## Searching crystals of space group R3m for a target volume per atom

This entry identifies which of 13 crystals of space group R3m has a volume per atom of 18.3 Å³, within 0.8 Å³. It calculates the volume per atom for one candidate at a time with PBEsol in the unnamed code. The candidates and their known mean atomic masses are as follows.

<table>
<tr><th>candidate</th><th>mean atomic mass (u)</th></tr>
<tr><td>Ga2AsP</td><td>61.34</td></tr>
<tr><td>Ni3Ag4Rh</td><td>88.81</td></tr>
<tr><td>AlGa3As2P2</td><td>55.99</td></tr>
<tr><td>HfTiSi</td><td>84.81</td></tr>
<tr><td>CuGePS</td><td>49.80</td></tr>
<tr><td>In8As4P3N</td><td>82.82</td></tr>
<tr><td>Sr2AgPt</td><td>119.55</td></tr>
<tr><td>HfTiGe</td><td>99.66</td></tr>
<tr><td>Ga4InAs5</td><td>76.83</td></tr>
<tr><td>Al4CoAs4Se</td><td>54.55</td></tr>
<tr><td>MgBe3SeS3</td><td>28.31</td></tr>
<tr><td>AgInTe2</td><td>119.47</td></tr>
<tr><td>Si7C3</td><td>23.26</td></tr>
</table>

Among crystals of space group R3m, a higher mean atomic mass mostly goes with a larger volume per atom, according to earlier results. The search uses this to choose candidates. Starting with Si7C3, the search obtains 13.1 Å³. Since the value lies below the target, the search picks CuGePS, whose mean atomic mass of 49.80 u is higher. It gives 18.4 Å³. The crystal therefore fits the target, which ends the search.